The target is a formation energy of −2.60 eV/atom, within 0.10 eV/atom, among 10 crystals that contain niobium. Each candidate's formation energy is calculated in turn with PBE in Quantum ESPRESSO.

Earlier calculations already give the mean nearest-neighbour distance of every candidate. They are listed below.

| candidate | mean nearest-neighbour distance (Å) |
|---|---|
| TiNbO4 (P-4m2) | 1.964 |
| Ti3NbSi4 (Pmmm) | 2.601 |
| Sr4NbBiO8 (C2/m) | 2.190 |
| NbMo4 (I4/mmm) | 2.657 |
| NbReSi4 (C2/m) | 2.633 |
| Nb3Si (Cu3Au type) | 2.876 |
| Ta4NbWCN5 (Pm) | 2.075 |
| TaNbO5 (I4mm) | 1.915 |
| NbFeO4 (I-4m2) | 1.993 |
| Zr2NbN3 (Cmcm) | 2.241 |

In earlier results for crystals that contain niobium, the formation energy was mostly higher where the mean nearest-neighbour distance was larger. I took this as the guide for the search. For Ti3NbSi4, the first candidate, the result is −0.49 eV/atom. Above the target. TaNbO5 has a smaller mean nearest-neighbour distance, 1.915 Å, and gives −2.63 eV/atom. This crystal is the one being sought, so the search ends after two runs.